Search for the biaxial strain in the (001) plane that brings the density of SnPb3Te4 (P4/mmm) to 7.71 g/cm³, within 0.04 g/cm³, using PET-OMAD-S calculations in UPET. Calculations are limited to the settings -2.4, -1.2, 0, +1.2 and +2.4 %.

Run 1, at 0 %, gives 7.90 g/cm³. As the value is too high and stretching a crystal usually lowers its density, the search moves to +1.2 %. This gives 7.71 g/cm³. Inside the tolerance, so search finished. Total: two runs.